## Matching a target band gap within a set of crystals that contain lead

Calculations with LAK, performed in VASP 6.6.1 for one candidate at a time, are used to find which of 13 crystals that contain lead has a band gap of 3.05 eV to within 0.10 eV. For each candidate, the mean nearest-neighbour distance is available from earlier calculations. The values are as follows.

```
candidate             structure  mean nearest-neighbour distance (Å)
Mg2Pb              antifluorite                                 3.02
BaTi2PbO6                  Pmm2                                 2.05
Pb4TeSe2S                I4/mmm                                 3.09
WMoPb2O8                    I-4                                 1.93
SnPbBiSbCl2O4              Amm2                                 2.40
Cs4GePb3Br12              Im-3m                                 3.15
WPbO4                    I4_1/a                                 1.94
BaPbO3         cubic perovskite                                 2.36
CaZr2PbO6                P4/mmm                                 2.24
HfTiPb2O6                  P4mm                                 2.06
Ti2SnPb3O9                   Cm                                 2.05
ZrSnPb2O6                P4/mmm                                 2.23
SnPb4Se5                 I4/mmm                                 3.11
```

Earlier results for crystals that contain lead show that those with a larger mean nearest-neighbour distance mostly have a smaller band gap. This guides the choice of candidates.

ZrSnPb2O6 is calculated first. Its band gap is 2.94 eV. As the result falls short of the target, the next candidate should have a smaller mean nearest-neighbour distance. HfTiPb2O6, at 2.06 Å, is chosen and yields 3.00 eV. The search among the crystals is therefore complete, with this crystal meeting the target of 3.05 eV.